## Finding a crystal with a given product of resistivity and mean free path among crystals of space group P4/mmm that contain palladium

Let us find, among 12 crystals of space group P4/mmm that contain palladium, one whose product of resistivity and mean free path is 8.141 ×10⁻¹⁶ Ω m² within 0.600 ×10⁻¹⁶ Ω m². We calculate the candidates one by one with PBEsol in VASP 6.6.1.

Earlier calculations give the volume per atom for each candidate, as listed here.

| candidate | volume per atom (Å³) |
|---|---|
| InCuPd2 | 15.0 |
| In2Pd | 20.8 |
| BaPd2As2 | 21.0 |
| BaPd2Bi2 | 26.6 |
| In4AuPd | 22.3 |
| In4NiPd | 20.3 |
| InAu2Pd | 17.0 |
| HgPd | 17.1 |
| PdRu | 13.9 |
| PdIr | 14.2 |
| Y3Zn2Pd | 21.4 |
| PdRh | 14.0 |

To choose the next candidate, we use a trend from earlier results for crystals of space group P4/mmm that contain palladium: where the volume per atom is larger, the product of resistivity and mean free path is mostly larger too.

Starting with BaPd2As2, we get 21.128 ×10⁻¹⁶ Ω m². Too high a result points to a smaller volume per atom, and PdRu, at 13.9 Å³, is calculated next, yielding 3.963 ×10⁻¹⁶ Ω m². A straight line through the last two results puts the target at a volume per atom of about 15.6 Å³. Of the remaining candidates, InCuPd2 comes nearest (15.0 Å³), and it gives 17.304 ×10⁻¹⁶ Ω m². Drawing a straight line through the last two points, we expect the target near a volume per atom of 14.2 Å³. The closest candidate left is PdIr, at 14.2 Å³. Its result is 4.804 ×10⁻¹⁶ Ω m². The search ends without finding a suitable crystal. By our rule and the values computed so far, the volume per atom should lie between 14.2 Å³ and 15.0 Å³, yet none of the remaining candidates falls there. The closest result was for PdIr, which gave 4.804 ×10⁻¹⁶ Ω m².